Among 12 crystals that contain aluminium, we looked for one with a minimum direct gap of 4.679 eV, within 0.100 eV. The minimum direct gap was calculated with revPBE in GPAW 26.7.0, candidate by candidate. Each candidate had a formation energy from previous calculations. These values are listed below.

| candidate | structure | formation energy (eV/atom) |
|---|---|---|
| Al3As2P | Imm2 | −0.5374 |
| ScAlCu2O4 | P-3m1 | −2.0014 |
| Al2GaInN4 | P3m1 | −0.5380 |
| Al2SbAs | P3m1 | −0.3008 |
| LaYAl2O6 | R32 | −3.0616 |
| YAlO3 | R-3c | −3.0824 |
| YAlGaN3 | Imm2 | −0.6542 |
| ScAlAsP | Pmm2 | −0.6956 |
| ScAl2GaN4 | P3m1 | −0.9913 |
| SrHfAl2O6 | P4/mmm | −2.6635 |
| InAlN2 | R-3m | −0.1421 |
| LuAl2GaO6 | R3 | −2.5673 |

We relied on a trend seen in crystals that contain aluminium. Where the formation energy was higher, the minimum direct gap was mostly smaller. The next candidate was picked on that basis.

First came YAlGaN3. Its minimum direct gap was 1.290 eV. Below the target. A crystal with a lower formation energy was needed. We took YAlO3 (−3.0824 eV/atom), which gave 5.113 eV. A linear estimate placed the target at a formation energy of about −2.8067 eV/atom. Among the remaining crystals, SrHfAl2O6 was closest at −2.6635 eV/atom. It came out at 2.760 eV. The linear estimate gave a formation energy of about −3.0051 eV/atom. LaYAl2O6, at −3.0616 eV/atom, was the nearest candidate left. Its result was 4.661 eV. That was within the tolerance, so this crystal was the one sought. No more crystals were tried.